**Finding the biaxial strain in the (001) plane that gives MgZn2Te2Se (Imm2) a chosen density**

For MgZn2Te2Se (Imm2), we search for the biaxial strain in the (001) plane that brings the density to 4.95 g/cm³, allowing a deviation of 0.01 g/cm³. All runs use PBEsol in VASP. Only the following settings are available for runs: -2.4, -1.6, -0.8 and 0 %.

The first run, at 0 %, gives 4.92 g/cm³. Here stretching a crystal usually lowers its density. With the value so far too low, that places the next run at −1.6 %, and the result there is 4.98 g/cm³.

A straight line through the last two runs reaches the target at about −0.80 %. The nearest available setting is −0.8 %, which gives 4.95 g/cm³. Since this is within the tolerance, the search is finished after three runs.